The question for MgSc2V2Cd (Cmmm) is at which biaxial strain in the (001) plane its density reaches 4.61 g/cm³, within 0.01 g/cm³. We answer it with PBE calculations in VASP 6.6.1. For this study, runs are limited to 0, +0.8, +1.6 and +2.4 %, with nothing in between.

First up is 0 %, giving 4.67 g/cm³. So far the result is too high. We know that stretching a crystal usually lowers its density, so that points to +1.6 % as the next setting. It gives 4.61 g/cm³. Good enough: it is inside the tolerance band around 4.61 g/cm³, so no further runs are needed.